**Screening crystals that contain germanium for a prescribed effective electron mass**

We search 11 crystals that contain germanium for an effective electron mass of 0.32 mₑ, allowing a tolerance of 0.02 mₑ. Each candidate is treated individually with SIESTA 5.4.2 at the PBE level. The geometries used here were obtained from an earlier relaxation with PBEsol. Previously calculated values of the minimum direct gap are available for all candidates and are reported in the table that follows.

| candidate | minimum direct gap (eV) |
|---|---|
| TiSiGeN4 (Pm) | 2.31 |
| GeSnO4 (Cmmm) | 0.74 |
| Si2GeSnO8 (P3m1) | 3.05 |
| Si7GeC8 (P3m1) | 3.35 |
| MnGeO3 (R-3) | 1.26 |
| Si3Ge3N8 (R3) | 3.07 |
| Ge3Sn3N8 (Pm) | 0.84 |
| HfGe2N4 (Pm) | 1.57 |
| HfSi3Ge2N8 (Pm) | 2.74 |
| SiGeSn2O8 (Immm) | 1.26 |
| HfSiGeN4 (Pm) | 2.21 |

As earlier results for crystals that contain germanium show, candidates whose minimum direct gap is larger usually have an effective electron mass that is larger as well. The search is steered by this trend.

For the first candidate, HfSi3Ge2N8, the calculation yields 0.45 mₑ. With the result too high, TiSiGeN4 is selected for its smaller minimum direct gap (2.31 eV). Its calculated value is 1.36 mₑ. The result for TiSiGeN4 moved away from the target, contrary to the rule of thumb, indicating that the minimum direct gap is not the only factor. The search continues. With the result too high, Ge3Sn3N8 is selected for its smaller minimum direct gap (0.84 eV). Its calculated value is 0.17 mₑ. The value lies below the target. The next candidate, MnGeO3, has a larger minimum direct gap of 1.26 eV and gives 0.31 mₑ. Its result meets the target of 0.32 mₑ, so this is the crystal that was looked for.